Searching films that contain nickel for a target density of states near the Fermi level

Among 11 films that contain nickel, we searched for one with a density of states near the Fermi level of 0.41 states/eV per atom, within 0.03 states/eV per atom, calculating the density of states near the Fermi level with PBE in CP2K for one candidate at a time. The mean nearest-neighbour distance of each candidate, known from earlier calculations, is listed below.

| candidate | crystal structure | film | mean nearest-neighbour distance (Å) |
|---|---|---|---|
| Nb2NiW3(100) | – | 10 Å, Ni at the surface | 2.6370 |
| NiAuSn2(10-10) | P-3m1 | 10.9 Å | 2.6429 |
| NiPtRu2(110) | P4mm | 5.7 Å | 2.5697 |
| SrNi2As2(101) | I4/mmm | 11.6 Å | 2.4964 |
| LiNi2AgP2(100) | – | 8 Å, Ag at the surface | 2.3169 |
| CoNiSi2(110) | Pmc2_1 | 8.2 Å | 2.2489 |
| NiIrGe(001) | P4/nmm | 18.3 Å | 2.4593 |
| NiRuGe2(100) | P2_1 | 14.1 Å | 2.4445 |
| NiB(001) | – | 9 Å, B at the surface | 1.9398 |
| YNi(010) | Pnma | 8.2 Å | 2.5780 |
| Al2NiCu(110) | P4/mmm | 10.2 Å | 2.4966 |

Earlier results for films that contain nickel showed that those with a larger mean nearest-neighbour distance mostly had a higher density of states near the Fermi level. This trend guided the choice of candidates.

The first candidate was YNi(010), with a calculated density of states near the Fermi level of 0.77 states/eV per atom. To lower the result, we selected LiNi2AgP2(100), whose mean nearest-neighbour distance of 2.3169 Å was smaller, and obtained 0.68 states/eV per atom. The result exceeded the target, so a candidate with a smaller mean nearest-neighbour distance was calculated next. For CoNiSi2(110), with 2.2489 Å, the result was 0.46 states/eV per atom. As the result was too high, NiB(001) followed, with a smaller mean nearest-neighbour distance of 1.9398 Å. It gave 0.29 states/eV per atom. The interval from 1.9398 Å to 2.2489 Å in mean nearest-neighbour distance was indicated by the results and the search rule as the location of the wanted crystal. No untried candidate lay within it, so the search was closed. The closest computed value was that of CoNiSi2(110), 0.46 states/eV per atom.